For Li3NbS4 (P-43m), we look for the biaxial strain in the (001) plane that brings the volume per atom to 28.56 Å³, to within 0.06 Å³, using PET-OMat-S calculations in UPET 0.3.1. Runs can be done only at 0, +0.75, +1.5 and +2.25 %, and at no other settings.

The first run, at +2.25 %, gives 29.41 Å³. The value so far is too high. Since stretching a crystal usually gives it more volume, the next run uses +1.5 %, which gives 29.00 Å³. Drawing a straight line through the last two results puts the target near +0.70 %. We run the nearest available setting, +0.75 %, and get 28.60 Å³. That falls within tolerance, which finishes the search in three runs.